### On the biaxial strain in the (001) plane required for a prescribed band gap of GaN5O14 (I-4)

Calculations with rev-vdW-DF2 in VASP are used to find the biaxial strain in the (001) plane at which the band gap of GaN5O14 (I-4) is 1.29 eV, within 0.01 eV. The set of settings at which runs are possible is limited to 0, +1.5, +3 and +4.5 %.

The initial run is made at 0 % and yields 1.47 eV. The search began at an extreme of the available settings. The value obtained there was too high, which leaves only settings on one side. Of these, +3 % is taken next and gives 1.35 eV.

From a linear estimate based on the last two runs, the target lies at about +4.5 %. The next run is therefore made at +4.5 %, the nearest available setting, and gives 1.29 eV. The result is within the tolerance, so the search is complete after three runs.